### The share of O replaced by S at which ZnPt3O6 (Cmmm) attains a prescribed lattice parameter c

We search for the share of O replaced by S that gives ZnPt3O6 (Cmmm) a lattice parameter c of 3.253 Å within 0.020 Å. The lattice parameter c is calculated with SevenNet-0 in SevenNet 0.13.0. Only the settings 0, 16.7, 66.7 and 100 % are available for calculation.

At 100 %, the first run yields 3.707 Å. A value that is too high at the end of the range leaves only one direction open. This was the case for the first run. The next run used 66.7 %. The calculation gave 3.583 Å.

A larger step in the same direction is needed. The run at 16.7 % gives 3.315 Å. A linear estimate gives about 5 %. The nearest setting that can be used is 0 %. It gives 3.243 Å. The target is met within the tolerance. The search ends with this run.